This experiment searches 13 crystals of four elements for a density of 6.826 g/cm³, allowing 0.300 g/cm³ either way. Each candidate is calculated separately with PET-OMat-S, using UPET.

The table gives the known mean atomic mass of all candidates.

```json
[
  {"candidate": "MgCd2AsP", "structure": "P3m1", "mean atomic mass (u)": 71},
  {"candidate": "Al3CoPtRh", "structure": "P4mm", "mean atomic mass (u)": 73},
  {"candidate": "Mn2CoNi12Pd", "structure": "I4/mmm", "mean atomic mass (u)": 61},
  {"candidate": "W2MoSi4Ge2", "structure": "C2/m", "mean atomic mass (u)": 80},
  {"candidate": "Li4InAgPb2", "structure": "R-3m", "mean atomic mass (u)": 83},
  {"candidate": "Ag2Au3Pd4Sn3", "structure": "P-3m1", "mean atomic mass (u)": 132},
  {"candidate": "Na3LiBr2Cl2", "structure": "Cmm2", "mean atomic mass (u)": 38},
  {"candidate": "Ni2Sb2PCl", "structure": "P2_1", "mean atomic mass (u)": 71},
  {"candidate": "Ti2NbMoO8", "structure": "C222", "mean atomic mass (u)": 34},
  {"candidate": "MgZn3C4N8", "structure": "R-3m", "mean atomic mass (u)": 24},
  {"candidate": "Ni2AsPS2", "structure": "P2_1", "mean atomic mass (u)": 48},
  {"candidate": "Ta2VW3C6", "structure": "Cm", "mean atomic mass (u)": 86},
  {"candidate": "ZrCuWO6", "structure": "P4_2nm", "mean atomic mass (u)": 48}
]
```

For crystals of four elements, earlier results suggest that the mean atomic mass and the density mostly rise together. Candidates with a higher mean atomic mass are therefore expected to have a higher density.

1. We start with MgZn3C4N8. Its density comes out as 3.570 g/cm³.
2. The value is too low, so the search turns to a higher mean atomic mass: ZrCuWO6, at 48 u, gives 6.634 g/cm³.

This value satisfies the tolerance, and the search among the crystals stops with this one.